The thickness of a film with (11-20) faces at which BN (wurtzite) reaches a target minimum direct gap

We look for the thickness of a film with (11-20) faces that brings the minimum direct gap of BN (wurtzite) to 4.172 eV within 0.020 eV, using PBEsol in SIESTA. The structures come from a prior relaxation with PBE. The set of possible settings consists of 3.8, 6.4, 8.9 and 11.5 Å and nothing in between.

A first run at 11.5 Å returns 4.208 eV. The run at the extreme setting returns a value above the target. This leaves settings on one side only, and the next candidate there is 6.4 Å. It yields 3.922 eV.

The target lies between the results at 6.4 Å and 11.5 Å, so we run at 8.9 Å, between them. It gives 4.168 eV. That is close enough to the target 4.172 eV, and the search ends. It takes three runs in total.

Here are all the runs from the steps above, listed in the order in which they run.

```
thickness (Å)	minimum direct gap (eV)
11.5	4.208
6.4	3.922
8.9	4.168
```